## A target volume per atom among crystals of space group P6_3mc

A volume per atom of 9.8 Å³, to within 0.7 Å³, is wanted from among 10 crystals of space group P6_3mc. The volume per atom is worked out in VASP with LDA, one crystal at a time.

The candidates, with their known mean atomic mass:

| candidate | mean atomic mass (u) |
|---|---|
| BN | 12.4 |
| GaN | 41.9 |
| PbS | 119.6 |
| CdSe | 95.7 |
| ZnS | 48.7 |
| AlN | 20.5 |
| C | 12.0 |
| ScAl3N4 | 22.7 |
| NaFeN | 30.9 |
| SiC | 20.0 |

For crystals of space group P6_3mc, earlier results link a higher mean atomic mass with a larger volume per atom in most cases. That trend steers the choice of candidate.

First candidate: PbS. It gives 25.4 Å³. Too high. The next candidate should have a lower mean atomic mass, so GaN (41.9 u) is tried. It gives 11.1 Å³. Joining the last two points with a straight line gives a mean atomic mass near 34.8 u. NaFeN, with 30.9 u, is nearest among the rest and gives 12.0 Å³. The result for NaFeN moved away from the target, against the rule of thumb. So mean atomic mass is not all that counts. The search continues. Since the value is too high, SiC is chosen for its lower mean atomic mass of 20.0 u. Its result is 10.2 Å³. Having found the crystal that meets the target, the search stops after four runs.